Which of these 14 crystals that contain bismuth reaches a band gap of 3.067 eV, within 0.200 eV? Candidates are calculated singly with HSE06 in the unnamed code. Structures: relaxed with PBE before the calculations reported here.

Each candidate's mean atomic mass is available from the start:

```json
[
  {"candidate": "LiTi2BiO6", "structure": "P4/mmm", "mean atomic mass (u)": 41},
  {"candidate": "V3Bi3N8", "structure": "Pm", "mean atomic mass (u)": 64},
  {"candidate": "ScBiO3", "structure": "R3c", "mean atomic mass (u)": 60},
  {"candidate": "ScAlGaBiO6", "structure": "R3", "mean atomic mass (u)": 45},
  {"candidate": "ScAlBi2O6", "structure": "R3", "mean atomic mass (u)": 59},
  {"candidate": "ScBiO3", "structure": "I4/mcm", "mean atomic mass (u)": 60},
  {"candidate": "Au2BiSbS4", "structure": "Cc", "mean atomic mass (u)": 107},
  {"candidate": "La2AlBiO6", "structure": "P4/mmm", "mean atomic mass (u)": 61},
  {"candidate": "VBiO3", "structure": "R3m", "mean atomic mass (u)": 62},
  {"candidate": "MnSnBi2O6", "structure": "Cm", "mean atomic mass (u)": 69},
  {"candidate": "ScBiO3", "structure": "R3m", "mean atomic mass (u)": 60},
  {"candidate": "LiZr2BiO6", "structure": "P4/mmm", "mean atomic mass (u)": 49},
  {"candidate": "LiHf2BiO6", "structure": "P4/mmm", "mean atomic mass (u)": 67},
  {"candidate": "AlBiO3", "structure": "cubic perovskite", "mean atomic mass (u)": 57}
]
```

Earlier results for crystals that contain bismuth show mean atomic mass and band gap mostly moving in opposite directions: a higher mean atomic mass, a smaller band gap. The next candidate is chosen accordingly. We start with VBiO3: 0.000 eV. The result is below the target, so we move to a lower mean atomic mass and take LiTi2BiO6, at 41 u. Result: 3.488 eV. Linear estimate from the last two results: a mean atomic mass of about 44 u. The closest remaining candidate is ScAlGaBiO6, at 45 u. It gives 4.171 eV. With ScAlGaBiO6, the result departs from the target despite the rule of thumb. Mean atomic mass is therefore not everything, and we proceed. To bring the value down, we choose a higher mean atomic mass. AlBiO3 has 57 u and gives 2.692 eV. Too low, so the next pick has a lower mean atomic mass: LiZr2BiO6, 49 u, giving 3.056 eV. This is the one looked for. It agrees with 3.067 eV within the tolerance.